Calculations with PBEsol in Quantum ESPRESSO 7.5 are used to find at which strain along [111] under uniaxial stress the volume per atom of Co3Au (Cu3Au type) comes to 12.23 Å³, within 0.02 Å³. Runs could be performed at 0, +1.5, +3 and +4.5 % and at no other settings.

The search begins at +4.5 %, which gives 12.46 Å³. Here the value was too high, and stretching a crystal usually gives it more volume. The next setting chosen on that basis was +3 %, giving 12.34 Å³.

The last two runs, joined by a straight line, point to about +1.6 %. The closest available setting, +1.5 %, gives 12.23 Å³. That result is within the tolerance, and no further runs were needed.